In this exercise we ask at which thickness of a film with (10-11) faces the mean nearest-neighbour distance of SrSb2O6 (P-31m) reaches 1.998 Å, within 0.002 Å. We answer the question with PBEsol calculations in Quantum ESPRESSO. Keep in mind that runs are available only at 3.5, 7, 10.5 and 14 Å, so the answer has to be one of these values.

A first run at 10.5 Å gives a value of 2.034 Å. This is too high, and from a single run we cannot tell which way to go, so we make a second run at 7 Å. It gives 2.016 Å. That moved us towards the target without reaching it, so the next run is further on, at 3.5 Å. It gives 1.999 Å. The result is within the accepted tolerance, so we can stop.